Here we search for the biaxial strain in the (0001) plane that brings the band gap of MgZn3Se4 (P3m1) to 0.974 eV within 0.020 eV, using PBE in Quantum ESPRESSO. The available settings are 0, +1.5, +3 and +4.5 %, and no others can be used for a run.

We start at 0 % and obtain 1.349 eV. The first run used a setting at one end of the range, and its value came out too high. That leaves only settings on one side, so the next run uses +3 %, which gives 1.117 eV. A straight line through the last two runs reaches the target at about +4.8 %. The nearest setting available is +4.5 %, and it gives 0.986 eV. This is close enough to 0.974 eV, so the search is complete after three runs.